**Progress report: searching gallium-doped crystals for a given substitution energy**

Among 12 gallium-doped crystals, I am looking for one with a substitution energy of 3.01 eV, within 0.10 eV. I calculate the substitution energy one candidate at a time with PBEsol in VASP 6.6.1.

Here are the known values of the change in volume per atom for the candidates, taken from earlier calculations.

```json
[
  {"candidate": "Al2O3", "crystal structure": "C2/m", "defect": "Ga-doped, cell of 30 atoms", "change in volume (%)": 1.17},
  {"candidate": "HfZn2SnO6", "crystal structure": "R3", "defect": "Ga-doped, cell of 40 atoms", "change in volume (%)": 0.65},
  {"candidate": "HfCoNiSi2", "crystal structure": "I-4m2", "defect": "Ga-doped, cell of 25 atoms", "change in volume (%)": 1.78},
  {"candidate": "ZnSnSb2", "crystal structure": "I-42d", "defect": "Ga-doped, cell of 32 atoms", "change in volume (%)": -1.70},
  {"candidate": "Mg2ZnO3", "crystal structure": "P-3m1", "defect": "Ga-doped, cell of 24 atoms", "change in volume (%)": 2.14},
  {"candidate": "InN", "crystal structure": "wurtzite", "defect": "Ga-doped, cell of 36 atoms", "change in volume (%)": -1.65},
  {"candidate": "PtRhW6", "crystal structure": "P4/mmm", "defect": "Ga-doped, cell of 32 atoms", "change in volume (%)": -0.11},
  {"candidate": "Hf3Si3N8", "crystal structure": "C2", "defect": "Ga-doped, cell of 28 atoms", "change in volume (%)": 2.18},
  {"candidate": "Si7Sn", "crystal structure": "I-42m", "defect": "Ga-doped, cell of 32 atoms", "change in volume (%)": -1.36},
  {"candidate": "BaAl2Sb2O7", "crystal structure": "R32", "defect": "Ga-doped, cell of 48 atoms", "change in volume (%)": 0.58},
  {"candidate": "Zn2SiSnO6", "crystal structure": "P2_1/c", "defect": "Ga-doped, cell of 40 atoms", "change in volume (%)": 2.15},
  {"candidate": "Zn3Al2S6", "crystal structure": "R3", "defect": "Ga-doped, cell of 33 atoms", "change in volume (%)": 1.26}
]
```

I used a trend from earlier results for gallium-doped crystals. Those with a larger change in volume per atom mostly also have a higher substitution energy.

The first calculation, for Ga-doped Si7Sn, gives 0.16 eV. The value is too low. So the next pick is Ga-doped Al2O3, whose change in volume per atom is larger, at 1.17 %. It gives 3.02 eV. This crystal meets the target of 3.01 eV, and I stopped the search here.